We search 11 crystals of space group P4/mmm for one with a transverse speed of sound of 2.09 km/s, within 0.07 km/s, and calculate each candidate in turn with PET-OMAD-S in UPET.

The following table gives the volume per atom of the candidates, taken from earlier calculations.

```
candidate  volume per atom (Å³)
SrLa                       41.3
CuAg                       14.0
Sc2SeS                     18.3
GeSnSe2                    23.9
NbIr                       15.6
K2ICl                      37.4
Co2RuSi3                   11.1
Ta3NbC4                    11.0
La2PSe                     27.1
Cs2AuPCl6                  26.5
HfTi                       19.1
```

The choice of candidates follows earlier results for crystals of space group P4/mmm, in which those with a larger volume per atom mostly show a lower transverse speed of sound.

First comes K2ICl, with a result of 1.66 km/s. We need a higher result, so we take La2PSe, with a smaller volume per atom of 27.1 Å³. The calculation gives 1.94 km/s. From the last two points, a straight line gave about 21.6 Å³ for the volume per atom at the target. GeSnSe2, with 23.9 Å³, was nearest among those left and gave 2.11 km/s. So this crystal is the one we look for, found after three runs.